At what volume per atom does the pressure of Cr (diamond) reach 5 GPa, within 1 GPa? We answer this with calculations using PBE in VASP 6.6.1. Only the following settings are available for runs: 14.59, 15.916, 17.243 and 17.906 Å³.

We begin at 17.243 Å³ and obtain -4 GPa.

Here a smaller volume means a higher pressure. With the value so far too low, that places the next run at 14.59 Å³, and the result there is 17 GPa.

Drawing a straight line through the last two results, we expect the target near 16.11 Å³. We run at 15.916 Å³, the closest setting available, and obtain 5 GPa.

The value falls within the tolerance, so no further runs are needed. In all, the search took three runs.